## Control of minimum optical phonon frequency in InP (zinc blende) by biaxial strain in the (110) plane

The aim is to find the biaxial strain in the (110) plane that brings the minimum optical phonon frequency of InP (zinc blende) to 323.8 cm⁻¹ with a tolerance of 1.0 cm⁻¹. Calculations are carried out at the GFN1-xTB level in tblite. No settings other than -2, -1, +1 and +2 % were included in the calculations.

A first run is performed at −1 % and gives 337.4 cm⁻¹. This exceeds the target, and a single run does not indicate the direction of change, so a second run is performed at −2 %, giving 341.4 cm⁻¹. A straight line through the last two runs reaches the target at approximately +2.4 %. The nearest available setting, +2 %, gives 314.9 cm⁻¹. From a linear estimate through the last two points, the target should lie at roughly +0.7 %. At +1 %, the closest available setting, we obtain 324.3 cm⁻¹. The result agrees with 323.8 cm⁻¹ to within the tolerance, so the search ends here, after four runs in total.